Finding the strain along [001] under uniaxial stress that gives TaNbO5 (Pmm2) a chosen minimum direct gap

We ask at which strain along [001] under uniaxial stress the minimum direct gap of TaNbO5 (Pmm2) reaches 2.41 eV, within 0.01 eV, and answer with PBE calculations in VASP 6.6.1. We restrict the search to -3, -2, -1 and 0 %, since these are the only settings at which a run is possible.

A first calculation at 0 % gives 2.58 eV. Our first choice is the setting at one end of the range, and the result is too high. Only one side is left to search. We continue with −2 %, which gives 2.49 eV.

A straight line through the last two runs reaches the target at about −3.8 %. The nearest available setting is −3 %, which gives 2.42 eV. This result meets the target within the tolerance, and the search ends.

Here are all the runs from this section, in the order we carried them out.

```
strain (%)  minimum direct gap (eV)
0                              2.58
−2                             2.49
−3                             2.42
```